**Searching films that contain mercury for a given ionisation energy**

Using PBEsol in GPAW 26.7.0, we go through 11 films that contain mercury one at a time, looking for an ionisation energy of 5.45 eV within 0.03 eV. For reference, these are the mean nearest-neighbour distances of the candidates from earlier calculations.

| candidate | crystal structure | film | mean nearest-neighbour distance (Å) |
|---|---|---|---|
| HgS(10-10) | P3_221 | 11.9 Å | 2.360 |
| Cd2HgTe2S(010) | Imm2 | 4.5 Å | 2.606 |
| MgHgSe2(11-20) | R3m | 4.3 Å | 2.530 |
| HgCdSe2(11-20) | P3m1 | 4.3 Å | 2.556 |
| HgGeSe2(100) | Pmn2_1 | 7.8 Å | 2.437 |
| HgTe(10-10) | wurtzite | 4.0 Å | 2.752 |
| CdHgTeS(11-20) | P3m1 | 6.5 Å | 2.562 |
| Hg2SeS(11-20) | P3m1 | 8.5 Å | 2.525 |
| CdHg2Te3(010) | Imm2 | 6.9 Å | 2.770 |
| ZnHgSeS(11-20) | P3m1 | 8.0 Å | 2.382 |
| ZnHgTeSe(11-20) | R3m | 4.3 Å | 2.480 |

Among films that contain mercury, a larger mean nearest-neighbour distance mostly goes with a lower ionisation energy, according to earlier results. That helps us pick the next candidate.

1. The first candidate, Cd2HgTe2S(010), comes out at 5.20 eV.
2. That is too low, so next we take a crystal with a smaller mean nearest-neighbour distance: ZnHgTeSe(11-20), whose mean nearest-neighbour distance is 2.480 Å. It gives 5.39 eV.
3. Going by a straight line through the last two points, a mean nearest-neighbour distance of about 2.440 Å should hit the target. The nearest candidate left is HgGeSe2(100) (2.437 Å), giving 5.44 eV.

Close enough to 5.45 eV. This crystal is the one we were after.